Among 10 crystals of space group P4/nmm that contain sulfur, we look for one with a volume per atom of 18.5 Å³, within 0.4 Å³, calculating each candidate separately with r2SCAN in the unnamed code.

The table below lists the mean atomic mass of each candidate, which is already known.

\begin{tabular}{lr}
\hline
candidate & mean atomic mass (u) \\
\hline
LuS2 & 79.70 \\
WS3 & 70.00 \\
LiCuS & 34.18 \\
LaHS & 57.33 \\
ZrSO & 46.43 \\
HfSiS & 79.55 \\
SnSO & 55.59 \\
LaZnSbS & 89.53 \\
YCuSO & 50.13 \\
SiSnS & 59.62 \\
\hline
\end{tabular}

Within crystals of space group P4/nmm that contain sulfur, those with a higher mean atomic mass have mostly shown a larger volume per atom in earlier results, and this guides the search.

For LaZnSbS, the first candidate, the calculated volume per atom is 25.6 Å³.

To bring the value down, the search moves to a lower mean atomic mass. With 70.00 u, WS3 is chosen, and it gives 30.2 Å³.

The result for WS3 moved away from the target, against the rule of thumb, so the mean atomic mass does not account for everything. The search goes on. To bring the value down, the search moves to a lower mean atomic mass. With 34.18 u, LiCuS is chosen, and it gives 14.4 Å³.

A linear estimate based on the last two results points to a mean atomic mass of about 43.48 u, and ZrSO, the nearest remaining candidate at 46.43 u, yields 13.8 Å³.

Contrary to the rule of thumb, ZrSO took the value further from the target. The mean atomic mass is clearly not all that counts, and the search continues. To bring the value up, the search moves to a higher mean atomic mass. With 57.33 u, LaHS is chosen, and it gives 18.2 Å³.

That matches the target of 18.5 Å³, so this is the crystal that was sought.